Calculations with AM05 in VASP were used to find the biaxial strain in the (0001) plane that brings the minimum direct gap of Na2TaNbO6 (R3) to 4.303 eV within 0.008 eV. The calculations used crystal structures that had been relaxed with PBE. The computed settings are restricted to -1.5, -0.75, 0, +0.75 and +1.5 %.

At +0.75 %, the first calculation yields 4.206 eV. Too low. With only one run, the direction is unknown, so +1.5 % was tried next. The result is 4.154 eV. The last two results, connected by a straight line, meet the target at about -0.65 %. At -0.75 %, the closest available setting, the result is 4.283 eV. The target has not yet been reached in this direction. A run further on, at -1.5 %, gives 4.304 eV. With 4.304 eV at -1.5 %, the target of 4.303 eV is reached. The search took four runs.

The runs are collected below in the order in which they were made.

| strain (%) | minimum direct gap (eV) |
|---|---|
| 0.75 | 4.206 |
| 1.5 | 4.154 |
| -0.75 | 4.283 |
| -1.5 | 4.304 |